## Search among crystals of three elements for a target density

Starting from 14 crystals of three elements, candidates were calculated one by one with rSCAN in GPAW to find one with a density of 10.502 g/cm³, within 0.200 g/cm³. The mean atomic mass was available for all candidates before the search and is shown in the following table.

```json
[
  {"candidate": "TiSnBr6", "structure": "Fm-3m", "mean atomic mass (u)": 80.75},
  {"candidate": "ScInCu2", "structure": "Heusler", "mean atomic mass (u)": 71.72},
  {"candidate": "LiZnN", "structure": "half-Heusler", "mean atomic mass (u)": 28.78},
  {"candidate": "KNa2Sb", "structure": "Heusler", "mean atomic mass (u)": 51.71},
  {"candidate": "NbCu3Te4", "structure": "P-43m", "mean atomic mass (u)": 99.24},
  {"candidate": "MgCdS2", "structure": "P3m1", "mean atomic mass (u)": 50.21},
  {"candidate": "HfPdGe", "structure": "half-Heusler", "mean atomic mass (u)": 119.18},
  {"candidate": "Cs2IF", "structure": "P4/mbm", "mean atomic mass (u)": 102.93},
  {"candidate": "KLi7O4", "structure": "P-43m", "mean atomic mass (u)": 12.64},
  {"candidate": "AlInAs2", "structure": "P3m1", "mean atomic mass (u)": 72.91},
  {"candidate": "GeSnTe2", "structure": "P4/mmm", "mean atomic mass (u)": 111.63},
  {"candidate": "AgAsO3", "structure": "R3m", "mean atomic mass (u)": 46.16},
  {"candidate": "Li7AgO4", "structure": "P-43m", "mean atomic mass (u)": 18.37},
  {"candidate": "MgZn2O3", "structure": "P6_3mc", "mean atomic mass (u)": 33.84}
]
```

The choice of the next candidate was guided by earlier results for crystals of three elements: in these, a higher mean atomic mass was mostly found together with a higher density.

The first calculation, for MgZn2O3, gave a density of 4.776 g/cm³.

To raise the value, a higher mean atomic mass was needed. HfPdGe, with a mean atomic mass of 119.18 u, came next and gave 10.485 g/cm³.

The search ended here, since this crystal was the one being looked for.